I looked for the biaxial strain in the (001) plane at which Hf2SiGeO8 (P-4m2) has a volume per atom of 11.718 Å³, allowing 0.008 Å³ either way, and used PET-MAD-S 1.6+D3(BJ) in UPET for every run. The available settings are 0, +0.5, +1 and +1.5 %. No runs are possible between or beyond these values.

The search began at +1.5 %, with a result of 11.877 Å³.

The value so far is too high. Since stretching a crystal usually gives it more volume, I moved to +1 %, which gave 11.822 Å³.

Drawing a straight line through the last two results, I expected the target near +0.05 %. The closest setting I could use was 0 %, which gave 11.714 Å³.

Since this lies within the tolerance, no further runs were needed. The search took three runs in total.

All runs mentioned so far are listed below in the order in which they were run.

```
strain (%)  volume per atom (Å³)
1.5                       11.877
1                         11.822
0                         11.714
```